A search over biaxial strain in the (001) plane for a target in-plane stress of MoSi2 (I4/mmm)

Using PET-OMat-S in UPET 0.3.1, we look for the biaxial strain in the (001) plane at which the in-plane stress of MoSi2 (I4/mmm) comes to 9.709 GPa, with a tolerance of 1.000 GPa. Our runs are limited to the settings -2.4, -1.2, +1.2 and +2.4 %.

We begin with a run at -2.4 %, which gives -11.861 GPa. So far the result is too low. We know that more stretching needs more tensile stress. This points to +1.2 %, which yields 5.099 GPa. The last two runs suggest, by a straight line, that the target lies at about +2.2 %. We therefore run at +2.4 %, the closest available choice, and get 9.898 GPa. Since the value is within the tolerance, the search ends.

The following table summarises each run of this search in the order it takes place.

\begin{tabular}{lr}
\hline
strain (\%) & in-plane stress (GPa) \\
\hline
-2.4 & -11.861 \\
1.2 & 5.099 \\
2.4 & 9.898 \\
\hline
\end{tabular}